For Al4N3F3 (C2), the aim was to find the biaxial strain in the (001) plane at which the volume per atom came to 10.14 Å³, to within 0.03 Å³. This was done by calculations with PBE, using GPAW 26.7.0. Only the settings -2, -1, 0, +1 and +2 % were open to calculation.

The first run, at -1 %, gave 9.84 Å³.

So far the result had been too low. It is known that stretching a crystal usually gives it more volume. The search therefore moved to +1 %, and this gave 10.13 Å³.

Since the value was within the tolerance, the search concluded, having required two runs in all.